**Target maximum zone-centre phonon frequency without LO shift in crystals of space group R3m**

Among 16 crystals of space group R3m, one with a maximum zone-centre phonon frequency without LO shift of 245.6 cm⁻¹, within 20.0 cm⁻¹, is sought. The maximum zone-centre phonon frequency without LO shift is obtained with PET-OMat-S in UPET, one candidate per run.

For each candidate, the bulk modulus from earlier calculations is given below.

| candidate | bulk modulus (GPa) |
|---|---|
| Mn2TeS | 26.49 |
| InAuSb2 | 43.41 |
| Cr2Pt2SnSb | 114.23 |
| Si4Ge7Sn3 | 56.44 |
| ScAlIn2N4 | 185.79 |
| Y2Sc4GaN7 | 180.10 |
| GeSe | 35.22 |
| Al2Co2Cu3 | 133.12 |
| MgZn2Cd2S5 | 57.91 |
| AlBSbN | 105.16 |
| Cu4Ag3Pt | 126.29 |
| MgCd3Hg3Te7 | 33.28 |
| GeSn4Te4S | 28.24 |
| AlGa4Sb2As3 | 51.76 |
| TiNbPC | 191.59 |
| Al2Ga3Sb2As3 | 54.07 |

To steer the search, the trend from earlier results for crystals of space group R3m is used. Where the bulk modulus is higher, the maximum zone-centre phonon frequency without LO shift is mostly higher as well.

The search starts with Cr2Pt2SnSb, which gives 177.9 cm⁻¹. Below target. Next is Al2Co2Cu3, chosen for its higher bulk modulus (133.12 GPa), with the result 324.0 cm⁻¹. Fitting a straight line to the last two points gives a target bulk modulus near 122.98 GPa. Cu4Ag3Pt, with 126.29 GPa, is the nearest candidate left and gives 245.4 cm⁻¹. This crystal meets the target, which ends the search.